**Worked example: choosing from films that contain phosphorus by work function**

Among 10 films that contain phosphorus, which one has a work function equal to 4.9 eV, to within 0.1 eV? We answer this by calculating the work function of candidates in turn, using PBEsol in VASP. From earlier calculations, the mean nearest-neighbour distance of each candidate is already known, as listed below.

| candidate | crystal structure | film | mean nearest-neighbour distance (Å) |
|---|---|---|---|
| NiSi2P3(100) | Imm2 | 3.5 Å | 2.22 |
| BaNi2AsP(100) | I4mm | 7.9 Å | 2.41 |
| TaNbP2(010) | Imm2 | 6.6 Å | 2.44 |
| SrZrPI(11-20) | R3m | 6.0 Å | 2.74 |
| Co10B3P2(101) | – | 8 Å, P at the surface | 2.07 |
| Co3B2P(010) | – | 11 Å, P at the surface | 2.05 |
| SrIn2P2(11-20) | P6_3/mmc | 6.1 Å | 2.60 |
| Sr2CdSnP2(100) | – | 9 Å, Cd at the surface | 2.59 |
| WP2(100) | C2/m | 11.1 Å | 2.40 |
| TaAsP(100) | C2/m | 4.0 Å | 2.50 |

Earlier results for films that contain phosphorus show that those with a larger mean nearest-neighbour distance mostly have a smaller work function. We use this to guide the choice.

The first candidate is Co3B2P(010), whose work function comes out at 5.1 eV.

Too high, so a larger mean nearest-neighbour distance is wanted. We take Co10B3P2(101) (2.07 Å), which yields 4.9 eV.

This crystal is therefore the one we wanted, found after two runs.